The goal is an ionisation energy of 4.90 eV, within 0.07 eV. The candidates are 10 films with (110) faces. We compute them one by one using r2SCAN in VASP. All structures had already been relaxed with PBE. The values here were calculated on those structures.

From earlier calculations, we already know the band gap of each candidate. Here they are.

| candidate | crystal structure | film | band gap (eV) |
|---|---|---|---|
| ZnS(110) | zinc blende | 7.7 Å | 2.9 |
| HfGeTe4(110) | Cmc2_1 | 7.7 Å | 0.6 |
| MgHfN2(110) | I-42d | 8.6 Å | 1.6 |
| Ge(110) | diamond | 10.2 Å, H-capped | 0.9 |
| Mg5Zn2O7(110) | – | 10 Å, Zn at the surface | 1.6 |
| Mg2As2O7(110) | C2/m | 5.2 Å | 3.8 |
| Al3SbAs2(110) | – | 12 Å, Sb at the surface | 0.8 |
| AlSb(110) | zinc blende | 15.4 Å | 0.8 |
| CdSiAs2(110) | I-42d | 4.2 Å | 1.2 |
| Na2Ag4Te3(110) | – | 8 Å, Ag at the surface | 0.6 |

We can lean on earlier results for films with (110) faces. In those, the ionisation energy is mostly higher where the band gap is larger. So we pick candidates with that in mind.

The first candidate is Al3SbAs2(110). Its ionisation energy comes out at 5.00 eV. The value is above the target. Next comes a crystal with a smaller band gap: HfGeTe4(110), at 0.6 eV. Its result is 4.94 eV. That is close enough to the target. This crystal is the one, and it took two runs to find.